## AlCu3 (Fm-3m): matching a target volume per atom by adjusting the share of Cu replaced by Ni

Our aim is a volume per atom of 11.47 Å³ for AlCu3 (Fm-3m), within 0.02 Å³. The setting to vary is the share of Cu replaced by Ni, and each run is a PBE calculation in the unnamed plane-wave code. Runs can be done at 0, 16.7, 41.7, 91.7 and 100 %, but not at any setting in between or beyond.

At 100 %, the first result is 11.41 Å³. The value from the first run, taken at one end of the settings, is too low. Settings on one side are all that is left to try. Next comes 41.7 %, giving 11.99 Å³. Drawing a straight line through the last two points puts the target near 94.0 %, so we run at 91.7 %, the closest setting available, and get 11.47 Å³. That falls close enough to 11.47 Å³, and the search is done.